The question is which of 13 crystals of four elements has an elastic constant C33 of 231 GPa, within 10 GPa. We calculate the elastic constant C33 with PET-MAD-S 1.6 in UPET, one candidate at a time. We can start from what earlier calculations tell us, namely the volume per atom of each candidate:

```
candidate   structure  volume per atom (Å³)
Y2PdPtBi2         R3m                24.921
NaLiNb2O4       P-3m1                10.248
YAlGa2N4        P-42m                12.660
Zr2TaSi3C6       P3m1                12.949
AlGa3In2N6       P31m                12.494
Sr4CdHgGe2       R-3m                30.094
GaAuTeSe         P3m1                27.639
GaInBiSb          R3m                33.655
Ti2VSiC2       P6_3mc                11.465
Ba2TaInO6      P4/mmm                14.417
CdSnPbTe3        P3m1                31.805
Na4PI2N          P3m1                25.838
ZnHg2Te2S        P3m1                29.985
```

The choice is guided by earlier results for crystals of four elements, in which a larger volume per atom mostly came with a lower elastic constant C33.

So we try ZnHg2Te2S first, and the elastic constant C33 is 89 GPa.

Too low. We go to a smaller volume per atom and take Ba2TaInO6, whose volume per atom is 14.417 Å³. That gives 229 GPa.

So this crystal is the match, and the search ends after two runs.